# Determination of the biaxial strain in the (001) plane at which CdMoTeO6 (P-42_1m) attains a prescribed minimum direct gap

Calculations with rev-vdW-DF2, performed with VASP, are used to establish at which biaxial strain in the (001) plane the minimum direct gap of CdMoTeO6 (P-42_1m) comes to 2.93 eV within 0.01 eV. The settings open to calculation are restricted to -4.5, -3, -1.5 and 0 %.

The search is begun at 0 %, where 3.16 eV is obtained. A value that is too high was obtained in the first run, which used the end point of the range of settings. The remaining settings all lie on one side of it, and -1.5 % is taken next. It gives 3.09 eV.

A linear estimate from the last two runs places the target at about -4.9 %. The run is therefore made at -4.5 %, the nearest available setting, and yields 2.93 eV. The tolerance is thereby met, and no further runs are needed.